Density of states near the Fermi level across crystals that contain iron: locating a wanted value

This search goes through 8 crystals that contain iron to find one whose density of states near the Fermi level is 0.937 states/eV per atom, within 0.020 states/eV per atom. Candidates are run one at a time with PBEsol in VASP 6.6.1. For each candidate, the mean nearest-neighbour distance is already available from earlier calculations. The values are as follows.

```
candidate	structure	mean nearest-neighbour distance (Å)
LiFeAgTe2	C2/m	2.68
FeCoAu	Pmm2	2.50
In2Fe3	R-3m	2.53
FeHSe2	Pnnm	1.87
ZnFeCuMo	P4mm	2.56
La2VFeO6	P4/mmm	2.06
FeNiSi4	R-3m	2.30
FeNi2Au	R-3m	2.49
```

Among crystals that contain iron, a larger mean nearest-neighbour distance has mostly gone with a higher density of states near the Fermi level in earlier results, and the search uses this to choose the next candidate.

1. First up is La2VFeO6, with a result of 0.488 states/eV per atom.
2. The result is below the target. We move to a crystal with a larger mean nearest-neighbour distance, ZnFeCuMo at 2.56 Å, and obtain 0.608 states/eV per atom.
3. Since the value is too low, we pick LiFeAgTe2, whose mean nearest-neighbour distance is larger at 2.68 Å. The calculation gives 0.924 states/eV per atom.

Since this matches 0.937 states/eV per atom within the tolerance, the search ends with this crystal.